The biaxial strain in the (001) plane at which the density of Cd2SeS (P-4m2) equals 5.41 g/cm³ within 0.01 g/cm³ is sought. Calculations are carried out with PET-OMAD-S in UPET. No setting other than -3.6, -2.4, -1.2 and 0 % can be used in a run.

A first calculation at 0 % yields 5.28 g/cm³. The next setting is -2.4 %, since the value so far is too low and stretching a crystal usually lowers its density. The run with -2.4 % returns 5.36 g/cm³.

The last two runs are joined by a straight line, which meets the target at roughly -3.9 %. A run at -3.6 %, the nearest available setting, yields 5.41 g/cm³. This result is accepted as within the tolerance, and the search is concluded.

A complete record of the runs is given in the following table, ordered as they were performed.

| strain (%) | density (g/cm³) |
|---|---|
| 0 | 5.28 |
| -2.4 | 5.36 |
| -3.6 | 5.41 |